Crystals of three elements: selection of a crystal with a given maximum zone-centre phonon frequency without LO shift

Among 11 crystals of three elements, a crystal with a maximum zone-centre phonon frequency without LO shift of 487.89 cm⁻¹ ± 20.00 cm⁻¹ is sought. Candidates are calculated one after another using UPET at the PET-MAD-S 1.6 level. Values of bulk modulus from earlier calculations are given for all candidates in the following table.

| candidate | structure | bulk modulus (GPa) |
|---|---|---|
| La3ScC | Pm-3m | 38.10 |
| Ti3Mo3Si4 | Amm2 | 178.14 |
| ZrTi3Si4 | P2_1/m | 134.66 |
| Sc3GaP4 | Cm | 71.88 |
| Al4CuIr | I422 | 124.06 |
| AuSbTe2 | R3m | 46.20 |
| WMoC | R3m | 298.39 |
| Nb4As3C | P3m1 | 176.71 |
| GaInN2 | P-4m2 | 160.50 |
| Mg3BiH3 | Pm-3m | 40.49 |
| InAg2Sn | P-6m2 | 60.52 |

The choice of candidates is guided by earlier results for crystals of three elements, in which a higher bulk modulus mostly goes with a higher maximum zone-centre phonon frequency without LO shift. Starting with WMoC, a value of 623.69 cm⁻¹ was obtained. Since the value was above the target, Ti3Mo3Si4 was tried next, with a lower bulk modulus of 178.14 GPa. The result was 491.51 cm⁻¹. This crystal reproduces 487.89 cm⁻¹ within the tolerance and is therefore the one that was looked for.